Search over biaxial strain in the (100) plane for a given mean nearest-neighbour distance of LaYAl2O6 (I-42m)

The question is at which biaxial strain in the (100) plane the mean nearest-neighbour distance of LaYAl2O6 (I-42m) comes to 2.018 Å, within 0.001 Å. The runs use PET-OMAD-S in UPET. The choice of setting is limited to 0, +1, +2 and +3 %.

The first run, at 0 %, gives 2.003 Å. The value is too low. We know that stretching a crystal usually moves its atoms apart. So we move to +1 %. The result is 2.010 Å. From the last two runs, a straight line puts the target at about +2.1 %. At +2 %, the closest setting, the run gives 2.016 Å. Not far enough yet. Going further, to +3 %, gives 2.022 Å. The target 2.018 Å falls between two neighbouring settings, +2 % and +3 %. Neither result is within the tolerance. The search stops here. The nearest result comes from +2 % and is 2.016 Å. Interpolating linearly, the target would be reached at about +2.3 %.